**Formation energy of LaRu2 (cubic Laves) as a function of share of Ru replaced by Al**

We want to know the share of Ru replaced by Al at which LaRu2 (cubic Laves) has a formation energy of -0.1952 eV/atom, to within 0.0400 eV/atom. The runs below were done with PET-OMat-S in UPET. Keep in mind that runs exist for 0, 25, 50, 75 and 100 % only.

We start at 75 %, which gives -0.4557 eV/atom. That is too low, and one run alone does not show which way to go, so a second run is made at 100 %. It gives -0.5093 eV/atom. Wrong direction. The next run is on the other side, at 50 %, and gives -0.4298 eV/atom.

The value moved toward the target, though not far enough. A run further on, at 25 %, gives -0.2938 eV/atom. A linear estimate from the last two runs puts the target near 7 %. We use the closest available setting, 0 %, and get -0.0911 eV/atom. The closest result is -0.2938 eV/atom, obtained with 25 %. That setting and its neighbour form the pair 0 % and 25 %, whose results bracket -0.1952 eV/atom without either falling within the tolerance. A straight line between them meets the target at approximately 13 %.